Setting the density of CsPbI3 (Pnma): a search over biaxial strain in the (001) plane

At which biaxial strain in the (001) plane does the density of CsPbI3 (Pnma) reach 5.08 g/cm³, within 0.01 g/cm³? This is answered with r2SCAN calculations in VASP. Runs are available only at -0.75, 0, +0.75 and +1.5 %.

The search begins at 0 %, with a result of 5.13 g/cm³. Stretching a crystal usually lowers its density. With the value too high, the next run uses +1.5 % and gives 5.04 g/cm³. The last two runs, joined by a straight line, put the target near +0.83 %. The run at +0.75 %, the closest setting available, gives 5.09 g/cm³. The target is 5.08 g/cm³, and this result is within tolerance. The search ends after three runs.

The following table lists each of the runs above in the order in which they were carried out.

| strain (%) | density (g/cm³) |
|---|---|
| 0 | 5.13 |
| 1.5 | 5.04 |
| 0.75 | 5.09 |